### Finding the pressure that gives Zr2HfO6 (I4/mmm) a chosen lattice parameter c

This section searches for the pressure that gives Zr2HfO6 (I4/mmm) a lattice parameter c of 15.2804 Å, within 0.0060 Å, using PBE in VASP. The workflow can run calculations only at 0, 1.5, 3 and 6 GPa.

The first run, at 6 GPa, gives 15.1893 Å.

The next run uses 1.5 GPa. It was chosen because the value so far is too low and because pressure usually shortens the lattice parameters. The result is 15.2783 Å.

The result is within the tolerance, which ends the search.